# Choosing the biaxial strain in its plane that gives PbSeO3 (single layer) a target minimum direct gap

The aim is to find the biaxial strain in its plane at which the minimum direct gap of PbSeO3 (single layer) reaches 5.78 eV within 0.01 eV. Each run uses PBE0@PBE in GPAW. The crystal structures had been relaxed beforehand with a different method, PBEsol. Only the settings -0.75, 0, +0.75 and +1.5 % are available for calculation.

At +1.5 %, the first run yields 5.71 eV. At the starting setting, which lies at one end of the range, the value came out too low. All remaining candidates lie on one side of this setting. Of these, 0 % was run next. Its result is 5.78 eV. This result matches the target of 5.78 eV within the tolerance. The search ends here, after two runs.